### Minimum direct gap of AlInP2 (P-4m2) as a function of strain along [001] under uniaxial stress

Sought: the strain along [001] under uniaxial stress that gives AlInP2 (P-4m2) a minimum direct gap of 1.626 eV, within 0.006 eV. All runs were made with PBEsol in FLEUR. No settings other than 0, +1, +2 and +3 % were considered in the calculations.

The first run, at 0 %, gives 1.655 eV. The extreme setting used first gave too high a value. Consequently, only the settings on one side were left to be tried, and the run with +2 % followed, yielding 1.584 eV. A straight line through the last two runs reaches the target at about +0.8 %. The nearest available setting is +1 %, which gives 1.629 eV. The deviation from the target is within the tolerance. The search was therefore closed.